Among 11 crystals of space group I4/mmm that contain silicon, we seek a density of 6.0 g/cm³, allowing a deviation of 0.1 g/cm³. Calculations with PET-OMat-S in UPET proceed one candidate at a time.

For every candidate the mean atomic mass is already known. The table gives it.

```
candidate   mean atomic mass (u)
Co2NiPtSi8                 49.69
Co2Ni3Si10                 38.32
Si2C                       22.73
LuNi2Si2                   69.71
NdMn2Si2                   62.06
Co3Pt2Si10                 56.52
Ni2Mo3Si10                 45.74
CrSi2                      36.06
CeCo2Si2                   62.83
Co3Ru2Si10                 43.99
RuSi2                      52.41
```

Among crystals of space group I4/mmm that contain silicon, a higher mean atomic mass mostly goes with a higher density, as earlier results show. The search uses this relation to choose its candidates. We take LuNi2Si2 first and obtain a density of 8.0 g/cm³. The value lies above the target. We therefore choose RuSi2, with a lower mean atomic mass of 52.41 u, and obtain 6.5 g/cm³. From a linear estimate through the last two points, the target requires a mean atomic mass near 46.64 u. The nearest remaining candidate is Ni2Mo3Si10, at 45.74 u, which gives 5.2 g/cm³. A linear estimate from the last two results places the target near a mean atomic mass of 49.84 u. We take Co2NiPtSi8, the closest of those left at 49.69 u, and obtain 6.0 g/cm³. This crystal matches the target 6.0 g/cm³ and ends the search after four runs.